How to screen crystals with the zinc-blende structure for a target maximum zone-centre phonon frequency without LO shift

Using PET-OMat-S+D3(BJ) in UPET, we will calculate the maximum zone-centre phonon frequency without LO shift of 12 crystals with the zinc-blende structure one by one until we find one at 281 cm⁻¹, allowing a deviation of 20 cm⁻¹. Before starting, here is the mean atomic mass of each candidate, which is already known.

```
candidate  mean atomic mass (u)
AlSb                         74
ZnTe                         96
ZnSe                         72
HgTe                        164
TiC                          30
InAs                         95
AlN                          20
MgTe                         76
InSb                        118
InP                          73
ZrC                          52
ZnS                          49
```

Among crystals with the zinc-blende structure, those with a higher mean atomic mass have mostly shown a lower maximum zone-centre phonon frequency without LO shift in earlier results. That rule guides the choice here.

We begin with InAs. Its calculated maximum zone-centre phonon frequency without LO shift is 209 cm⁻¹. Because the result is too low, we choose MgTe, whose mean atomic mass of 76 u is lower. Its result is 240 cm⁻¹. From the last two results, a linear estimate points to a mean atomic mass of roughly 51 u. We try ZrC, whose mean atomic mass of 52 u is nearest, and obtain 532 cm⁻¹. Next, we draw a straight line through the last two results. It meets the target near a mean atomic mass of 73 u, so we take InP, the closest remaining candidate at 73 u, and get 296 cm⁻¹. Here we have found the crystal we wanted, after four runs.